The aim here is to find the biaxial strain in the (100) plane at which the volume per atom of Rb3NbO8 (I-42m) reaches 16.383 Å³, to within 0.020 Å³. This was done with calculations using r2SCAN in VASP. Only a fixed set of settings was available for the calculations, namely -1.5, -1, -0.5 and 0 %, so the answer has to be one of these.

Starting at 0 % gives a value of 16.727 Å³.

It is known that stretching a crystal usually gives it more volume. As the result up to this point was too high, this pointed towards -0.5 %, which gave 16.616 Å³.

A linear estimate based on the last two runs gives about -1.55 %. The nearest available setting is -1.5 %, and there the result is 16.374 Å³.

Since this is within the tolerance, the search stopped at this point, having taken three runs.